The in-plane stress of BaSrO4 (Cmmm) depends on the biaxial strain in the (100) plane. We look for the biaxial strain in the (100) plane that gives 1.57 GPa, within 0.20 GPa. For this we run PBEsol calculations in the unnamed plane-wave code. Settings in between cannot be run. The allowed settings are -1, -0.5, +0.5 and +1 %.

The first setting tried is -0.5 %. It yields -0.88 GPa.

So far the result is too low. Since more stretching needs more tensile stress, we move to +1 %. The result is 1.55 GPa. This result matches 1.57 GPa within the tolerance. So the search is complete.